**Matching a target formation energy within crystals that contain molybdenum**

Target: a formation energy of −1.157 eV/atom, within 0.080 eV/atom. Candidates: 16 crystals that contain molybdenum. I calculate them one by one with PBEsol, in VASP. Earlier calculations give the mean nearest-neighbour distance of each candidate:

| candidate | mean nearest-neighbour distance (Å) |
|---|---|
| TlMo3Te3 (P6_3/m) | 2.8350 |
| Li2HfMoO4 (P-6m2) | 2.0745 |
| Al2Fe3Mo3 (R-3m) | 2.4836 |
| Ta2Nb2WMoP6 (Amm2) | 2.4767 |
| TiVMoSi6 (P2) | 2.4966 |
| NbCrMo2C2 (P3m1) | 2.0669 |
| TaWMo2 (Heusler) | 2.7435 |
| WMoO6 (I4/mmm) | 1.8769 |
| WMoB4 (P-3m1) | 1.9320 |
| ZrMoC (I4_1md) | 2.0841 |
| In2MoO6 (P-31m) | 1.9784 |
| MoC (zinc blende) | 2.0122 |
| TiMoN2 (P4/mmm) | 2.1235 |
| ScHfW2Mo2 (Imm2) | 2.8021 |
| WMoSbAsP2 (Cm) | 2.4169 |
| MoTe2O9 (P-3m1) | 1.8866 |

Previous results for crystals that contain molybdenum link mean nearest-neighbour distance and formation energy. Those with a larger mean nearest-neighbour distance mostly have a higher formation energy, and I choose on that basis.

ScHfW2Mo2 comes first. It gives −0.064 eV/atom.

That is above the target. Next is WMoSbAsP2, with a smaller mean nearest-neighbour distance of 2.4169 Å. Result: −0.191 eV/atom.

The result is above the target, so the next pick has a smaller mean nearest-neighbour distance. That is MoC, with 2.0122 Å, and it gives 0.456 eV/atom.

MoC went the wrong way, contrary to the rule of thumb. The mean nearest-neighbour distance does not decide everything. The search goes on. Since the result is too high, the next choice is MoTe2O9, with a smaller mean nearest-neighbour distance of 1.8866 Å. The calculation gives −1.189 eV/atom.

So this is the one, and I stop here.